# Finding the pressure that gives ZrO2 (P4_2/nmc) the wanted volume per atom

The question is simple to state: what pressure gives ZrO2 (P4_2/nmc) a volume per atom of 10.49 Å³, to within 0.01 Å³? Calculations with LDA in the unnamed plane-wave code provide the answer. For this question, I am limited to 0, 1.5, 3 and 6 GPa.

My first run is at 0 GPa. The result is 10.78 Å³. My result is too high at this point. Since pressure lowers the volume per atom, the next setting should be 3 GPa. It gives 10.63 Å³. A linear estimate based on the last two runs gives about 5.8 GPa. Since 6 GPa is the nearest setting available, I run it and find 10.49 Å³. That meets the tolerance, and the search is complete.